## How to find the thickness of a film with (001) faces that gives Co (fcc) a wanted net spin moment per atom

At which thickness of a film with (001) faces does the net spin moment per atom of Co (fcc) reach 1.638 μB, within 0.004 μB? We answer this with calculations using LDA in FLEUR. The geometry of each crystal comes from an earlier relaxation with PBEsol, a separate method. Runs are available at 3.5, 5.2, 6.9 and 8.7 Å and at no other settings.

We start at 6.9 Å and get 1.648 μB. That is too high. With one run we cannot yet tell which way to go, so we try 3.5 Å next and get 1.747 μB. Wrong way. The next run goes to the other side, at 8.7 Å, and yields 1.637 μB. We are now close enough to the target of 1.638 μB, and the search is complete after three runs.